Task: among 9 crystals that contain indium, find one with a band gap of 2.2 eV, within 0.1 eV. Each candidate is calculated separately with mBJ in VASP. Structures were not relaxed with the method used here but earlier, with PBEsol.

The following table gives the mean atomic mass, which is known in advance for all candidates:

```
candidate           mean atomic mass (u)
In2BN3 (Cmc2_1)                       47
Sc2InN3 (I-4m2)                       41
AlGaIn2Sb4 (P-4m2)                   102
AlIn3N4 (P-43m)                       53
AlGaInP3 (P3m1)                       51
ScAlInN3 (Imm2)                       38
ScInN2 (C2/m)                         47
YIn2BiO6 (P-3m1)                      62
Y3Al3In2N8 (Cm)                       43
```

Among crystals that contain indium, earlier results show that a higher mean atomic mass mostly goes with a smaller band gap. We use this to choose the next candidate.

Starting with AlIn3N4, the result is 1.5 eV.

Since the result is too low, we pick a crystal with a lower mean atomic mass, namely Sc2InN3 (41 u), and get 3.0 eV.

The result is too high, so the search moves to a higher mean atomic mass. For In2BN3, with 47 u, the value is 1.9 eV.

The result is too low, so the search moves to a lower mean atomic mass. For Y3Al3In2N8, with 43 u, the value is 2.1 eV.

That is within the tolerance, so this crystal is the answer, found after four runs.